At which biaxial strain in the (100) plane does the density of SrPdO2 (P4/mmm) reach 6.725 g/cm³, within 0.010 g/cm³? We answer this with PBEsol calculations in CP2K 2026.2. Calculations are available only at -1, 0, +1 and +2 %.

We begin at 0 % and obtain 6.632 g/cm³. The current value is too low, and stretching a crystal usually lowers its density. The search therefore moves to -1 %, with 6.722 g/cm³. This is within tolerance, and the search ends.